The biaxial strain in the (111) plane that gives CsSnI3 (cubic perovskite) a chosen density

At what biaxial strain in the (111) plane does the density of CsSnI3 (cubic perovskite) come to 4.575 g/cm³, within a tolerance of 0.004 g/cm³? Calculations with PBEsol in VASP 6.6.1 are used to find out. For this question the available runs cover -2.4, -1.6, -0.8 and 0 % only.

The opening run is made at −0.8 % and comes out at 4.519 g/cm³.

So far the result is too low. It is known that stretching a crystal usually lowers its density, so −1.6 % is the natural next step, and it gives 4.545 g/cm³.

Taking a straight line through the previous two runs, the target falls at about −2.52 %, and the closest setting that can be used, −2.4 %, produces 4.574 g/cm³.

The result lies within the allowed deviation from the target, so the search ends after three runs.